This search covers 9 crystals that contain gadolinium. The target is a Debye temperature of 469.7 K, within 10.0 K, and each candidate gets its own MACE-MPA-0 run in MACE. We already have the mean nearest-neighbour distance of every candidate from earlier calculations. The table shows them.

| candidate | structure | mean nearest-neighbour distance (Å) |
|---|---|---|
| GdYH2O4 | Pm | 1.64 |
| GdYCuO4 | Cmcm | 2.13 |
| GdPtSn2 | P4/mmm | 3.17 |
| GdLuO3 | P3m1 | 2.26 |
| SmGd | NiAs type | 3.58 |
| GdAlHg | P6_3/mmc | 2.89 |
| GdV2BiO8 | I-4m2 | 1.85 |
| GdGaO3 | cubic perovskite | 2.09 |
| GdTiO3 | cubic perovskite | 2.12 |

We use a trend from earlier results for crystals that contain gadolinium: where the mean nearest-neighbour distance is larger, the Debye temperature is mostly lower.

We start with GdAlHg, which gives 249.2 K.

This is too low, so we pick a crystal with a smaller mean nearest-neighbour distance: GdYH2O4, at 1.64 Å. It gives 460.8 K.

The result meets the target of 469.7 K, so this is our crystal.